# Finding a suitable minimum direct gap among crystals of three elements

We have 8 crystals of three elements and want one with a minimum direct gap of 2.181 eV, within 0.200 eV. The minimum direct gap is calculated for one candidate at a time, with r2SCAN using GPAW 26.7.0.

The table below lists the formation energy of each candidate, taken from earlier calculations.

| candidate | structure | formation energy (eV/atom) |
|---|---|---|
| InAgSe2 | I-42d | -0.532 |
| Si7SnC8 | Cm | -0.134 |
| SiGeO4 | C2 | -2.318 |
| ScTaO4 | Cmc2_1 | -3.335 |
| LuBO3 | R-3c | -3.316 |
| Na3AsSe3 | R3c | -0.942 |
| Zr7As4O8 | P-1 | -2.531 |
| Mg3Te2Se | Imm2 | -1.184 |

In earlier results for crystals of three elements, the formation energy and the minimum direct gap have mostly moved in opposite directions, so that a higher formation energy usually means a smaller minimum direct gap. We follow this pattern when choosing the next candidate. We begin with SiGeO4. Its minimum direct gap comes out as 5.125 eV. This is too high, so a crystal with a higher formation energy comes next: InAgSe2, with -0.532 eV/atom. It gives 0.377 eV. Joining the last two results with a straight line points to a formation energy near -1.211 eV/atom. The closest remaining candidate is Mg3Te2Se, at -1.184 eV/atom, which yields 2.853 eV. A linear estimate from the two most recent results suggests a formation energy of roughly -1.007 eV/atom. The closest candidate left is Na3AsSe3, at -0.942 eV/atom, which yields 2.178 eV. This crystal therefore meets the target, and the search stops after four runs.